The aim here is to find the strain along [010] under uniaxial stress at which Si2CO6 (C2) has a band gap of 6.41 eV, give or take 0.01 eV, using calculations with PBE+D3 in Quantum ESPRESSO 7.5. Before any of these values were calculated, the structures were relaxed using LDA. The calculations can only be run at a fixed set of settings, however: -2.4, -1.2, 0, +1.2 and +2.4 %.

A first calculation at +1.2 % comes out at 6.46 eV. The result lies above the target. To learn which way to move, we need a second point, so the next run is at -1.2 %. It comes out at 6.54 eV. On a straight line through the last two points, the target falls at about +2.7 %. The closest setting we can use is +2.4 %, and it yields 6.41 eV. This falls within the tolerance of the target, and the search ends after three runs.